Cd4HgTe5 (Imm2): finding the share of Te replaced by Se that gives the wanted mean nearest-neighbour distance

Here we look for a share of Te replaced by Se that brings the mean nearest-neighbour distance of Cd4HgTe5 (Imm2) to 2.710 Å. The tolerance is 0.004 Å. The runs use r2SCAN in VASP. Only a fixed set of settings can be run: 0, 40, 60, 80 and 100 %.

The first run, at 80 %, gives 2.674 Å. We are below the target, but one run gives no direction. The second run, at 60 %, gives 2.698 Å. That step went the right way, but not far enough. The next run is at 40 %, further on. It gives 2.718 Å. Neither 40 % nor 60 % gives a result within the tolerance. These two settings sit next to each other, and 2.710 Å lies between what they give. So there is no setting left to try. The nearest result comes from 40 %: 2.718 Å. Joining the two results with a straight line gives about 48 % for the target.